To find which of 12 crystals that contain gallium has an effective hole mass of 0.21 mₑ within 0.01 mₑ, I calculated the effective hole mass for one candidate at a time with LDA in SIESTA.

From earlier calculations we already know the band gap of each candidate:

| candidate | band gap (eV) |
|---|---|
| Al3GaSb3As (Cm) | 0.470 |
| GaP (R-3m) | 0.748 |
| AlGaIn2N4 (R3m) | 0.539 |
| Ga5InN6 (Cm) | 1.448 |
| LiGaSe2 (Pna2_1) | 2.209 |
| Li2Ga2TeS3 (C2) | 2.507 |
| YSc2GaN4 (P1) | 0.528 |
| Ga2SeS (C2/m) | 1.040 |
| AlGaIn2P4 (R3m) | 0.837 |
| YGa2N3 (I-4m2) | 1.169 |
| AgGaS2 (I-42d) | 1.082 |
| Al3GaIn4N8 (Pm) | 1.049 |

Earlier results for crystals that contain gallium show that those with a larger band gap mostly have a larger effective hole mass. That is a useful guide when choosing the next candidate.

For Al3GaSb3As, the first one tried, the effective hole mass is 0.14 mₑ. We are below the target, so I chose GaP, which has a larger band gap (0.748 eV). The calculation gives 0.22 mₑ. So this crystal is the one, found after two runs.